Goal: among 8 crystals of space group C2, find one with a formation energy of -0.64 eV/atom (tolerance 0.05 eV/atom). Each candidate is calculated separately in UPET 0.3.1 at the PET-OMat-S+D3(BJ) level. Earlier calculations give the mean nearest-neighbour distance of each candidate:

| candidate | mean nearest-neighbour distance (Å) |
|---|---|
| ScGaN2 | 2.1309 |
| Y2Sc2AlGaN6 | 2.1720 |
| Al3Ga2InSb6 | 2.6704 |
| ZnCdAs2S6 | 2.2701 |
| Li3AlGa2S6 | 2.3238 |
| YSc3Al2N6 | 2.0977 |
| Mg2Cd2HgSe5 | 2.5888 |
| TaNbN2 | 2.2071 |

Choice of candidate uses a trend from earlier results: among crystals of space group C2, those with a larger mean nearest-neighbour distance mostly have a higher formation energy.

Run 1 is ZnCdAs2S6. Result: -0.30 eV/atom.

The result is above target. Next comes YSc3Al2N6, whose mean nearest-neighbour distance is smaller at 2.0977 Å, and it gives -1.71 eV/atom.

Linear estimate: target at a mean nearest-neighbour distance near 2.2285 Å. Of the remaining candidates, TaNbN2 at 2.2071 Å comes closest. Result: -1.25 eV/atom.

Search ends without a match. From the results so far and the rule guiding the search, the wanted crystal should have a mean nearest-neighbour distance between 2.2071 Å and 2.2701 Å, but none of the untried candidates falls in that range. Closest result: ZnCdAs2S6, with -0.30 eV/atom. Total: three runs.